Finding the biaxial strain in the (0001) plane that gives Al3SbAs2 (P3m1) a chosen minimum direct gap

At which biaxial strain in the (0001) plane does the minimum direct gap of Al3SbAs2 (P3m1) reach 1.79 eV, within 0.01 eV? Calculations with PBE0@PBE in GPAW answer this. Before these calculations, the structures had been relaxed with r2SCAN. Only -1, -0.5, 0, +0.5 and +1 % are possible as settings for the runs.

At −1 %, the first value is 1.81 eV.

The result of the first run, taken at an end of the available settings, is too high. This leaves the settings on one side only. With 0 %, the calculation gives 1.72 eV.

Since the target falls between the values at −1 % and 0 %, the next setting is −0.5 %. It gives 1.76 eV.

No available setting meets the target. The neighbouring settings −1 % and −0.5 % give results on either side of 1.79 eV, but both miss the tolerance. Closest is −1 %, at 1.81 eV. Linear interpolation puts the target at about −0.80 %.